Which biaxial strain in the (001) plane gives Li3Ag (Fm-3m) a mean nearest-neighbour distance of 2.799 Å, within 0.001 Å, is determined here by calculations with r2SCAN in GPAW 26.7.0. Runs could be performed at 0, +0.8, +1.6 and +2.4 % and at no other settings.

At 0 %, the first run yields 2.796 Å. The value so far was too low. Since stretching a crystal usually moves its atoms apart, the next run moved to +1.6 %, which gave 2.803 Å. A straight line through the last two runs reaches the target at about +0.69 %. The nearest available setting is +0.8 %, which gives 2.799 Å. Since this is within the tolerance of the target value, the search was complete after three runs.